Which of the crystals that contain germanium has the transverse speed of sound we want?

Our task is to find, among 11 crystals that contain germanium, a crystal whose transverse speed of sound is 2.467 km/s, within 0.040 km/s. We use SevenNet-l3i5 in SevenNet and calculate one candidate after another.

From earlier calculations we already know the mean nearest-neighbour distance of each candidate. Here they are:

\begin{tabular}{lr}
\hline
candidate & mean nearest-neighbour distance (Å) \\
\hline
Mg2TiGeO6 (C2/m) & 1.9621 \\
Pd6Si5Ge (P4mm) & 2.4881 \\
V6NiGe (Pm-3) & 2.4074 \\
HfGeO4 (I-4m2) & 1.9506 \\
Hf3Si2Ge2SnO16 (C2) & 1.7954 \\
W3Si2Ge4 (Fmm2) & 2.6664 \\
ZrGeO4 (P-42\_1m) & 1.9588 \\
GeSnS2 (P4/mmm) & 2.8315 \\
SiGe (wurtzite) & 2.4174 \\
ZnIn2GeO6 (R-3) & 1.9911 \\
TiGe4SnO12 (C2) & 1.7811 \\
\hline
\end{tabular}

For crystals that contain germanium, a larger mean nearest-neighbour distance mostly goes with a lower transverse speed of sound, as earlier results show. That helps us decide which candidate to try.

First we calculate Mg2TiGeO6 and get a transverse speed of sound of 3.427 km/s.

That is too high, so next we try a crystal with a larger mean nearest-neighbour distance: Pd6Si5Ge, whose mean nearest-neighbour distance is 2.4881 Å. It gives 1.308 km/s.

Since the result is too low, the next candidate should have a smaller mean nearest-neighbour distance. We take ZnIn2GeO6 (1.9911 Å) and get 2.971 km/s.

To bring the value down, we go to a crystal with a larger mean nearest-neighbour distance: V6NiGe, at 2.4074 Å. This gives 2.497 km/s.

We have found our crystal, so the search is finished.